Target: a Fermi velocity of 4.7 ×10⁵ m/s for ZrTe2 (CdI2 type), within 0.1 ×10⁵ m/s. Variable: biaxial strain in the (0001) plane. Method: LDA in CP2K 2026.2. Runs are available only at 0, +1, +2 and +3 %.

Starting at 0 %, the calculation gives 5.3 ×10⁵ m/s. Run one sat at the edge of the available settings and came out too high. With one side left to search, +2 % is next. Result: 4.7 ×10⁵ m/s. The result lies within tolerance. Total: two runs.